Dependence of the mean nearest-neighbour distance of Y2ScCu3O6 (C2/m) on share of Cu replaced by Ag

The share of Cu replaced by Ag at which Y2ScCu3O6 (C2/m) attains a mean nearest-neighbour distance of 2.077 Å, within 0.009 Å, is sought through calculations with PBEsol in the unnamed code. Values exist only at 0, 33.3, 66.7 and 100 %, with no intermediate settings.

The first run, at 0 %, gives 1.907 Å. A value below the target at the outermost setting leaves settings on one side only. The next, 33.3 %, yields 1.954 Å. Continuing in the same direction to 100 % gives 2.082 Å. With 2.082 Å at 100 %, the target of 2.077 Å is met in three runs. The exact target of 2.077 Å corresponds, by interpolation, to about 97.4 %.